**Search over thickness of a film with (110) faces for the wanted mean nearest-neighbour distance of InP (zinc blende)**

We want the thickness of a film with (110) faces at which the mean nearest-neighbour distance of InP (zinc blende) comes to 2.5182 Å, give or take 0.0010 Å, and we are finding it with PET-MAD-S 1.6+D3(BJ) in UPET. We can carry out the calculations at 4.2, 8.4, 12.6 and 16.9 Å, and at no other settings.

We started at 4.2 Å and got 2.4877 Å.
A value that is too low from the very end of the range narrows things down to one side. Our next run therefore used 12.6 Å, and it returned 2.5221 Å.
Since the target falls between what we got at 4.2 Å and at 12.6 Å, the next run is at 8.4 Å, between the two. The result is 2.5187 Å.
With that inside the tolerance, we can stop. The search used three runs altogether.